Which of the crystals of space group P4/mmm that contain tin has the wanted Young's modulus

We search 11 crystals of space group P4/mmm that contain tin for a Young's modulus of 87 GPa, within 6 GPa, calculating one candidate at a time with SevenNet-l3i5 in SevenNet 0.13.0.

Previous calculations supply the following values of mean nearest-neighbour distance:

| candidate | mean nearest-neighbour distance (Å) |
|---|---|
| KLaSn2O6 | 2.21 |
| ZrSn2PbO6 | 2.28 |
| Cu6AuSn | 2.69 |
| Rb2Sn2O5 | 2.25 |
| BaHf2SnO6 | 2.25 |
| Mg2ZrSnO6 | 2.20 |
| SnPb3Te3S | 3.11 |
| Ba2MnSnO6 | 2.19 |
| Mg2SnPI3 | 2.93 |
| SrHf2SnO6 | 2.24 |
| Sr2SnPbO6 | 2.24 |

Earlier results for crystals of space group P4/mmm that contain tin show that those with a larger mean nearest-neighbour distance mostly have a lower Young's modulus. This guides the choice among the candidates.

Starting with SnPb3Te3S, we obtain a Young's modulus of 52 GPa. Too low. The next candidate should have a smaller mean nearest-neighbour distance, so we take Mg2SnPI3 (2.93 Å). Its result is 63 GPa. The last value is too low. A smaller mean nearest-neighbour distance points to Cu6AuSn, at 2.69 Å, which gives 84 GPa. With a value this close to the target of 87 GPa, this crystal is the answer, found after three runs.